For NaH (rock salt), we look for the strain along [001] under uniaxial stress at which the transverse strain comes to 0.663 % within 0.060 %. All runs use PET-OMat-S and are done in UPET 0.3.1. Runs can be done at -2.4, -1.2, +1.2 and +2.4 %, but not at any setting in between or beyond.

The first run, at +1.2 %, gives -0.292 %. The current result is too low. Given that a crystal that is stretched in one direction usually shrinks across it, the setting -2.4 % is the sensible next step, and it yields 0.647 %. That meets the target of 0.663 %. The search is complete after two runs.